## Screening crystals that contain indium for a wanted minimum direct gap

Search over 9 crystals that contain indium for a minimum direct gap of 2.816 eV within 0.050 eV. Method: RPBE in VASP 6.6.1, one candidate per run. The crystal structures were relaxed beforehand with PBE.

Known mean atomic mass of each candidate:

```
candidate  structure  mean atomic mass (u)
AlGaIn2N4         Cm                 47.80
Al2InN3       I4/mmm                 35.13
Y2InN3        I4/mmm                 55.78
Sc2AlInN4         Cm                 35.97
AlInAsP         P3m1                 61.92
GaInS3           R3c                 56.14
InAlSb2          R3m                 96.33
GaIn3O6           R3                 51.02
Sc4AlInN6       Cmmm                 33.81
```

Guide: for crystals that contain indium, earlier results show a smaller minimum direct gap mostly where the mean atomic mass is higher.

For AlInAsP, tried first, the minimum direct gap comes out at 0.857 eV. Too low. Next is Al2InN3, whose mean atomic mass is lower (35.13 u). Result: 2.849 eV. This crystal is therefore the answer, found after two runs.